## Lattice parameter a of TaS2 (single layer) tuned by share of S replaced by Te

Aim of this series: the share of S replaced by Te giving TaS2 (single layer) a lattice parameter a of 3.40 Å within 0.02 Å, found from runs with PET-MAD-S 1.6 in UPET 0.3.1. Only the settings 0, 33.3, 66.7, 83.3 and 100 % were available for runs.

Run 1 was made at 100 % and gave 3.73 Å. The first run had used a setting at one end of the range, and its result was too high. Only settings on one side were left, so 83.3 % came next. It gave 3.69 Å. Since the last step had not gone far enough, the next run went further, to 33.3 %, and gave 3.48 Å. From a straight line through the last two points, the target lay at about 14 %. At 0 %, the nearest available setting, the result was 3.40 Å. This result was close enough to the target of 3.40 Å, within the tolerance, and the search was finished.